To find the biaxial strain in its plane that gives ZrTe2 (single layer) a film height of 3.685 Å within 0.005 Å, I ran PBEsol calculations in VASP 6.6.1. The setup allows runs at -1.5, -0.75, 0, +0.75 and +1.5 % and at no other settings.

At 0 %, the first run gives 3.632 Å.

Since the result is too low and a single run shows no direction, I ran +0.75 % next. It gives 3.605 Å.

Drawing a straight line through the last two results puts the target near -1.47 %. I ran the nearest setting, -1.5 %, and got 3.684 Å.

This meets the target of 3.685 Å within the tolerance, and the search stops after three runs.